I now ask what biaxial strain in the (001) plane brings the band gap of K3SiF7 (P4/mbm) to 6.189 eV, allowing a tolerance of 0.008 eV. To find out, I carried out a series of PBEsol calculations in GPAW 26.7.0. Calculations are available only at the following settings: -2.25, -1.5, -0.75 and 0 %.

At 0 %, the starting point, the result is 6.133 eV. I began at one end of the range of settings, and the result there was too low. All remaining candidates lie on the opposite side, so the second run uses −0.75 %. It gives 6.173 eV. The direction was right, the distance too small. Going on to −2.25 %, I find 6.252 eV. Because −2.25 % and −0.75 % give results on opposite sides of the target, I next ran at −1.5 %, which lies between them, and found 6.212 eV. The search ends without a setting that satisfies the tolerance. I find the target of 6.189 eV enclosed by the results of the neighbouring settings −1.5 % and −0.75 %, yet both miss it by too much. The closest result is 6.173 eV, for −0.75 %. Interpolating linearly between the two, I estimate that the target would be reached at about −1.06 %.

I summarise the runs of this section in the table below, keeping the order in which they were done.

| strain (%) | band gap (eV) |
|---|---|
| 0 | 6.133 |
| −0.75 | 6.173 |
| −2.25 | 6.252 |
| −1.5 | 6.212 |